At which pressure does the band gap of GeO2 (rutile) come to 0.998 eV, within 0.020 eV? PBE calculations in CP2K were used to find out. Only the settings 0, 1.5, 3 and 6 GPa were available for runs.

The search started at 0 GPa, which gave 0.923 eV. The search started from an end setting, where the value was found to be too low. This left settings on one side only. 1.5 GPa followed and yielded 1.003 eV. The tolerance was met, and the search ended here.